## Tuning the volume per atom of Zn2SeS (P-4m2) by strain along [001] under uniaxial stress

At which strain along [001] under uniaxial stress does the volume per atom of Zn2SeS (P-4m2) reach 21.99 Å³, within 0.01 Å³? PBE calculations in VASP are used to find out. Calculations are available only at -1.2, 0, +1.2 and +2.4 %.

We start at 0 % and obtain 21.84 Å³.
Because stretching a crystal usually gives it more volume, a value that is too low points to +1.2 % as the next setting. That run gives 21.92 Å³.
A straight line through the last two results puts the target near +2.2 %. We run the nearest available setting, +2.4 %, and get 22.00 Å³.
That matches the target of 21.99 Å³ within the tolerance, and the search stops here.